Determination of the uniaxial strain along z at which SiO2 (P3_221) attains a prescribed energy above the undeformed crystal

Calculations with LDA, performed with the unnamed plane-wave code, are used to establish at which uniaxial strain along z the energy above the undeformed crystal of SiO2 (P3_221) comes to 1.9 meV/atom within 0.2 meV/atom. The settings open to calculation are restricted to -3, -2.25, -1.5 and -0.75 %.

A first calculation is made at -0.75 %, giving 0.2 meV/atom. Because the current result is too low and the energy rises as the crystal is deformed further, the search proceeds to -1.5 %. The value found there is 0.9 meV/atom. The change was in the right sense but insufficient. A run further on, at -2.25 %, follows and yields 2.0 meV/atom. The tolerance is thereby met, and no further runs are needed.